Calculations with PBE in VASP are performed on one candidate at a time to find which of 15 crystals that contain beryllium has a density of 4.2 g/cm³, within 0.2 g/cm³.

The following table gives the mean atomic mass of every candidate, which is known in advance.

```
candidate,structure,mean atomic mass (u)
Mg2BeS3,P-62m,25.6
BeSe2,Cmmm,55.7
Zn2Be3Cd2Hg3S10,P1,65.2
HfBe2Si2,P-3m1,50.5
Be2H,P-1,6.3
DyBe,P4_2/ncm,85.8
BeNi,CsCl type,33.9
BeSe4,P4/mmm,65.0
CaBe2O3,R-3m,17.7
MgBe3S,Pm-3m,16.7
LiBe4,Im-3m,8.6
BeTe,NiAs type,68.3
Be3Te4,Im-3m,76.8
HfBe2Si2,C2/m,50.5
Be2Se3,P-4m2,51.0
```

Earlier results for crystals that contain beryllium show that those with a higher mean atomic mass mostly have a higher density. This trend was used to guide the choice of candidates. The first candidate is Zn2Be3Cd2Hg3S10, for which a density of 5.1 g/cm³ is obtained. The result lies above the target. Accordingly, Be2Se3, whose mean atomic mass of 51.0 u is lower, is calculated next and gives 4.1 g/cm³. The target of 4.2 g/cm³ is reached within the tolerance, and the search was completed after two runs with this crystal.